Biaxial strain in the (001) plane needed to reach a target mean nearest-neighbour distance for InS (Pnnm)

At which biaxial strain in the (001) plane does the mean nearest-neighbour distance of InS (Pnnm) reach 2.488 Å, within 0.001 Å? Calculations with PBEsol in the unnamed code answer this. Sampling is restricted to -2.25, -1.5, -0.75 and 0 %, with nothing in between.

At -0.75 %, the first run gives 2.508 Å. The value so far is too high. Since stretching a crystal usually moves its atoms apart, the next run moves to -1.5 %, which gives 2.498 Å.

From the last two results, a straight line suggests roughly -2.25 %. The nearest choice is -2.25 %, which gives 2.489 Å. That meets the target of 2.488 Å: -2.25 %, with 2.489 Å, after three runs.